Which of 8 crystals that contain hafnium has a formation energy of −1.203 eV/atom, within 0.090 eV/atom? We calculate the formation energy with r2SCAN in the unnamed plane-wave code, one candidate at a time.

The table below lists the volume per atom for each candidate, taken from earlier calculations.

| candidate | volume per atom (Å³) |
|---|---|
| HfSi2GeO8 (I-4m2) | 10.1 |
| Hf6Ta2Si2GeC (C2) | 17.0 |
| Hf2WMoO10 (Cm) | 13.5 |
| HfVMo2 (P2/m) | 16.3 |
| HfFePd6 (P4/mmm) | 15.1 |
| Hf2TiC2N (P3m1) | 11.5 |
| Hf2AlN (P6_3/mmc) | 15.6 |
| ZrHfSiN3 (I4mm) | 10.7 |

Earlier results for crystals that contain hafnium show that those with a larger volume per atom mostly have a higher formation energy. We use this to guide the choice. First we calculate HfVMo2 and obtain 0.057 eV/atom. Too high. Next is Hf2TiC2N, whose volume per atom is smaller, at 11.5 Å³. Its result is −1.390 eV/atom. The result is below the target. We therefore pick a crystal with a larger volume per atom, Hf2WMoO10 (13.5 Å³), and get −2.737 eV/atom. This goes against the rule of thumb: Hf2WMoO10 takes us further from the target. Clearly the volume per atom is not the only factor, and the search goes on. Since we are below the target, we move to a larger volume per atom and try Hf2AlN, with a volume per atom of 15.6 Å³. This gives −1.171 eV/atom. That is close enough to the target of −1.203 eV/atom, so the search ends with this crystal after four runs.